Aim: find the pressure at which Zr3MoN4 (Cmmm) has a lattice parameter c of 3.198 Å, within 0.002 Å, using r2SCAN in the unnamed code. Calculations can be done at 0, 3, 6 and 12 GPa and at no other settings.

Starting at 0 GPa gives 3.220 Å. Because pressure usually shortens the lattice parameters, a value that is too high points to 6 GPa as the next setting. It gives 3.198 Å. The result is within tolerance, which ends the search after two runs.